## Which of the crystals of the CsCl type meets a set lattice parameter a

The goal is a lattice parameter a of 2.6362 Å, within 0.0600 Å, among 12 crystals of the CsCl type. Each candidate is calculated in turn, using PBE+D4 in VASP.

The table below lists the mean atomic mass of each candidate, which is already known.

```
candidate  mean atomic mass (u)
BiS                      120.52
GaF                       44.36
TlBr                     142.14
PbSe                     143.09
TlCl                     119.91
PbS                      119.63
AlFe                      41.41
CuO                       39.77
PbTe                     167.40
TiCo                      53.40
NbTe                     110.25
NiO                       37.35
```

The choice is guided by earlier results for crystals of the CsCl type: where the mean atomic mass is higher, the lattice parameter a is mostly larger as well.

Starting from GaF, the calculated lattice parameter a is 3.1176 Å.

The value lies above the target. Next is NiO, whose mean atomic mass of 37.35 u is lower, and it gives 2.5984 Å.

The search is therefore over: this crystal meets 2.6362 Å.